The task is to find the strain along [111] under uniaxial stress at which SiC (zinc blende) has a density of 3.292 g/cm³, within 0.008 g/cm³. The calculations use PBEsol in VASP. Runs are possible only at -3, -1.5, 0, +1.5 and +3 %.

The search starts at 0 %. The result is 3.215 g/cm³.

So far the value is too low. It is known that stretching a crystal usually lowers its density. This points to −1.5 % as the next setting. The result is 3.254 g/cm³.

The linear estimate from the last two runs is about −3.0 %. The next run uses the nearest available setting, −3 %, and gives 3.293 g/cm³.

The result is close enough to the target. No further runs are needed.